The target is a strain normal to the plane of -0.789 % for CaMoO4 (I4_1/a), with a tolerance of 0.200 %. The setting varied is biaxial strain in the (001) plane, and each point is calculated with SevenNet-0 in SevenNet. The accessible settings are limited to -2, -1, +1 and +2 %.

The first run, at -2 %, gives 1.774 %.

Because a crystal that is stretched in a plane usually gets thinner across it, a value that is too high points to +1 % as the next setting. That run gives -0.794 %.

The tolerance is met, and the search concludes.